### Which of the crystals that contain lutetium has the elastic constant C12 we are after?

Among 11 crystals that contain lutetium, we calculate the elastic constant C12 of one candidate at a time with SevenNet-0 in SevenNet, looking for one within 5 GPa of 146 GPa.

The table below collects the formation energy of each candidate, taken from earlier calculations.

```
candidate,structure,formation energy (eV/atom)
LuScO3,P-3m1,-3.54
LaLu3S4,Pm-3m,-1.90
LuYO3,R-3c,-3.49
LaLuO3,P3m1,-3.51
LaLuSn6,P4/mmm,-0.48
LuYAl2O6,P-3m1,-3.31
LaLuGa2O6,P4/mmm,-2.51
LuPtBi,P4_2/mmc,-0.83
LuYSc2O6,P-6m2,-3.59
LuTaS4,P-4m2,-1.19
LuAgF4,R-3m,-3.05
```

Previous results give us a rule of thumb for crystals that contain lutetium. When their formation energy is higher, their elastic constant C12 is mostly lower, and this guides the choice.

The first candidate is LuPtBi, with an elastic constant C12 of 83 GPa. That is too low, so the next pick has a lower formation energy: LuTaS4, at -1.19 eV/atom. It gives 111 GPa. On a straight line through the last two results, the target falls at a formation energy of about -1.64 eV/atom. So we try LaLu3S4, the closest one left at -1.90 eV/atom, and get 46 GPa. The result for LaLu3S4 moved away from the target, against the rule of thumb, so the formation energy is not all that counts. The search goes on. Since the value falls short, we look for a lower formation energy and choose LaLuGa2O6, with -2.51 eV/atom. Its result is 143 GPa. LaLuGa2O6 meets the target with 143 GPa, after four runs.